## Screening of crystals of space group Imm2 for a target band gap

Among 15 crystals of space group Imm2, the aim was to find one with a band gap of 4.22 eV within 0.20 eV. The band gap was calculated for one candidate at a time with rSCAN in VASP. The geometries used here were taken from earlier relaxations with PBEsol. The search was guided by the known mean atomic mass of each candidate, given in the table below.

```
candidate    mean atomic mass (u)
AlGa2InAsP3                 56.14
TaNbP2                      83.95
BaSrZr2O6                   50.34
La2InSi2Pb                 109.33
PtReTe2S2                  116.77
Ca6SiGeO2                   37.32
ZnCd2Hg2S5                  85.17
GaIn4As5                    90.36
NaLaZr2O6                   44.03
SiGe3Sn2                    80.57
Al2Ga3As5                   63.77
VNiAu                      102.20
TiSnPb2O6                   67.70
ZrHfNbN3                    67.44
ZrTiPb2O6                   64.95
```

For crystals of space group Imm2, previous results indicated that a higher mean atomic mass was mostly accompanied by a smaller band gap. This trend was used to choose the next candidate.

The search began with ZrTiPb2O6, which gave 2.70 eV. The next candidate, NaLaZr2O6, was chosen for its lower mean atomic mass of 44.03 u, because the previous value was too low. It gave 4.34 eV. This value agreed with the target of 4.22 eV within the tolerance, and the crystal was taken as the one sought.